## Adjusting biaxial strain in the (001) plane to reach a target volume per atom in TiO2 (P4_2/mnm)

Calculations at the PET-MAD-S 1.6 level in UPET are used here to find at which biaxial strain in the (001) plane the volume per atom of TiO2 (P4_2/mnm) equals 10.26 Å³, within 0.01 Å³. We can run the calculations at -1, -0.5, 0, +0.5 and +1 %, and at no other settings.

The first run, at 0 %, gives 10.40 Å³. So far the result is too high. It is known that stretching a crystal usually gives it more volume. Following this, the search moves to −0.5 % and obtains 10.33 Å³. From the last two runs, a straight line puts the target at about −1.00 %. Closest to that is −1 %, with a result of 10.26 Å³. With this result inside the tolerance, no further runs are needed.